# The share of Zn replaced by Mg at which ZnO (wurtzite) reaches a given lattice parameter a

The question here is what share of Zn replaced by Mg brings the lattice parameter a of ZnO (wurtzite) to 3.3079 Å, within 0.0020 Å. Runs with PBE in VASP are used to find it. The settings covered by the runs are 0, 16.7, 66.7, 83.3 and 100 %. No other settings can be checked with this data.

A first run is made at 83.3 %. It gives 3.3016 Å.
The value is below the target, and a single run does not show the direction to take. A second run at 100 % gives 3.3116 Å.
No available setting gives a result close enough to 3.3079 Å. The target lies between the results of two neighbouring settings, 83.3 % and 100 %, and neither is within the tolerance. 100 % comes closest, with 3.3116 Å. On a straight line between the two results, the target falls at about 94 %.